Finding the biaxial strain in the (0001) plane for a target minimum direct gap in Ga8Se5S3 (P3m1)

At which biaxial strain in the (0001) plane does the minimum direct gap of Ga8Se5S3 (P3m1) come to 1.39 eV, within 0.08 eV? This is answered with calculations in GPAW, using PBE+D3(BJ). We can run calculations at the following settings only: -4.5, -3, -1.5 and 0 %.

At 0 %, the first run gives 0.87 eV.
The first run was made at a setting at one end of the range, and its value was too low, so only settings on one side remain. The next run therefore uses −3 %, which gives 1.61 eV.
Drawing a straight line through the last two results gives about −2.1 % for the target. The nearest setting available is −1.5 %. It yields 1.23 eV.
No available setting meets the target. The results for −3 % and −1.5 % lie on either side of 1.39 eV. Both miss the tolerance. The closest is −1.5 %, which gives 1.23 eV. Straight-line interpolation puts the target at about −2.1 %.